Task: among 15 point defects in crystals that contain molybdenum, find one whose defect formation energy is 1.49 eV, within 0.20 eV. Candidates are computed one after another. We use PBE in VASP. The table gives the maximum shift of a host atom for each candidate. These values come from earlier calculations.

```
candidate  crystal structure                                                                      defect  max. shift of a host atom (Å)
Al5CuWMo              P4/mmm                                         Mo-on-Cu antisite, cell of 32 atoms                          0.061
WMoO6                   P4mm  Mo interstitial, −1.5% biaxial strain in the (001) plane, cell of 33 atoms                          0.534
WMoN2                  P-6m2  Mo-on-W antisite, +1% biaxial strain in the (0001) plane, cell of 36 atoms                          0.035
NbMoN2                 P-6m2                                                Nb vacancy, cell of 35 atoms                          0.108
W4MoN5                 P-6m2                                                Mo vacancy, cell of 39 atoms                          0.130
MoSnO4                  Cmmm                                                Mo vacancy, cell of 23 atoms                          0.345
VCo2MoSi2              P-4m2                                          Co-on-V antisite, cell of 24 atoms                          0.096
CdMoSnO6                P312                                            H interstitial, cell of 28 atoms                          0.246
ZrMoN2                 P-6m2                                            C interstitial, cell of 33 atoms                          0.839
LiInMo3O8               P3m1                   O vacancy (next to 1 In, 1 Li and 2 Mo), cell of 25 atoms                          0.418
Al5CuMo2              P4/mmm                         Al-on-Mo antisite (next to 12 Al), cell of 32 atoms                          0.156
IrRuMo2O8               Cmmm                   O vacancy (next to 1 Ir, 1 Mo and 1 Ru), cell of 23 atoms                          0.259
MoSiN2                  P3m1                                           Mo interstitial, cell of 37 atoms                          1.800
ScTaMo4                F-43m                                                Mo vacancy, cell of 23 atoms                          0.163
HfMoCN                  P3m1                                                Mo vacancy, cell of 35 atoms                          0.147
```

Earlier results for point defects in crystals that contain molybdenum show a pattern. Those with a larger maximum shift of a host atom mostly have a higher defect formation energy. This guides the choice.

We start with the Mo-on-W antisite in WMoN2. The result is -0.47 eV. This is too low. So a crystal with a larger maximum shift of a host atom comes next. That is the Mo interstitial in WMoO6, with a maximum shift of a host atom of 0.534 Å. It gives 1.97 eV. The linear estimate from the last two results is a maximum shift of a host atom of about 0.436 Å. The closest remaining candidate is the O vacancy in LiInMo3O8, with 0.418 Å. Its result is 4.67 eV. The value for the O vacancy in LiInMo3O8 moved further from the target. The tendency with maximum shift of a host atom does not hold here. The search proceeds. We need to come down, so we try the Mo-on-Cu antisite in Al5CuWMo, whose maximum shift of a host atom of 0.061 Å is smaller. The calculation gives 1.54 eV. That is the crystal we wanted. The search took four runs.